Finding the biaxial strain in the (001) plane that gives NbCrF6 (I4/mmm) a chosen volume per atom

The aim here is a volume per atom of 17.871 Å³ for NbCrF6 (I4/mmm), to within 0.060 Å³, by adjusting the biaxial strain in the (001) plane. Each trial is a calculation with r2SCAN in VASP. It helps to keep in mind that the calculations cover just 0, +1.5, +3 and +4.5 %, and nothing beyond these settings.

A first calculation at 0 % yields 17.077 Å³. It is known that stretching a crystal usually gives it more volume. Because the result obtained so far is too low, the next run uses +3 %, and it yields 17.898 Å³. The value now falls within the accepted range around the target, so the search is complete after two runs. An interpolation between the runs suggests that the value would be exactly 17.871 Å³ at about +2.90 %.